Among 12 films with (11-20) faces we look for a crystal whose ionisation energy is 6.688 eV to within 0.050 eV. Each candidate is calculated separately with PW91, using GPAW. The structures were not relaxed with the method used here but were obtained earlier with PBEsol.

Values of band gap, known from earlier calculations, are as follows for each candidate.

```
candidate          crystal structure   film  band gap (eV)
ZnHgSeS(11-20)                   R3m  6.1 Å            1.4
Ga2InAs2P(11-20)                P3m1  8.1 Å            1.1
ZnCdSe2(11-20)                  P3m1  8.3 Å            1.8
MgTiNi2Bi2(11-20)                R3m  4.3 Å            0.3
Zn2SeS(11-20)                    R3m  7.8 Å            2.2
GaAlAs2(11-20)                   R3m  6.0 Å            0.3
SrCaF4(11-20)                   R-3m  7.9 Å            5.6
MgZnNF(11-20)                  P-6m2  5.3 Å            1.3
GaInAsP(11-20)                  P3m1  6.1 Å            1.0
AlGaInSb3(11-20)                P3m1  4.4 Å            1.2
AlBN2(11-20)                    P3m1  5.7 Å            2.4
InN(11-20)                  wurtzite  5.3 Å            0.4
```

Earlier results for films with (11-20) faces show that those with a larger band gap mostly have a higher ionisation energy. This guides the choice of candidates.

For Zn2SeS(11-20), chosen first, the result is 5.907 eV.

The last value is too low. Choosing a larger band gap leads to AlBN2(11-20), with a band gap of 2.4 eV, which gives 5.116 eV.

Against the rule of thumb, AlBN2(11-20) lies further from the target than the previous candidate. Factors other than the band gap also play a part. The search continues. A candidate with a larger band gap should bring the value up. The next one is SrCaF4(11-20), whose band gap is 5.6 eV, and it gives 6.719 eV.

This crystal is the one sought, and the search ends.